Finding the strain along [010] under uniaxial stress that gives Ge3PbO8 (C2/m) a chosen transverse strain

Our task is to find the strain along [010] under uniaxial stress for which the transverse strain of Ge3PbO8 (C2/m) comes to -0.595 %, allowing a deviation of 0.060 %. The calculations are done with PET-OMat-S+D3(BJ) in UPET 0.3.1. The calculations can only be run at the following settings: -1.6, -0.8, +0.8 and +1.6 %.

At -0.8 %, the starting point, the calculation yields 0.311 %. The result so far is too high. Since a crystal that is stretched in one direction usually shrinks across it, the next setting should lie on the side that corrects this, so we ran +1.6 %, which gave -0.600 %. The value is within the tolerance, which completes the search after two runs. Interpolated between the runs we have, a value of exactly -0.595 % lies at about +1.587 %.